A target Fermi velocity among crystals of space group Cmmm that contain molybdenum

The question is which of 8 crystals of space group Cmmm that contain molybdenum has a Fermi velocity of 7.0 ×10⁵ m/s. A tolerance of 0.1 ×10⁵ m/s is allowed. Each candidate is calculated one at a time with PBE in CP2K.

The following table shows the mean atomic mass for each candidate. These values are known in advance.

| candidate | mean atomic mass (u) |
|---|---|
| TaMo3 | 117.20 |
| AlMo | 61.47 |
| ReMo | 141.08 |
| AgMo3 | 98.93 |
| WMo | 139.90 |
| TiMo | 71.91 |
| VMo3 | 84.70 |
| TiMo3 | 83.93 |

Among crystals of space group Cmmm that contain molybdenum, a higher mean atomic mass mostly goes with a higher Fermi velocity. Earlier results show this. We use it to pick the next candidate. The first candidate is WMo. Its Fermi velocity comes out as 7.6 ×10⁵ m/s. The value is too high. We choose TaMo3, whose mean atomic mass is lower, at 117.20 u. It returns 7.0 ×10⁵ m/s. The result meets 7.0 ×10⁵ m/s. So this crystal is the answer.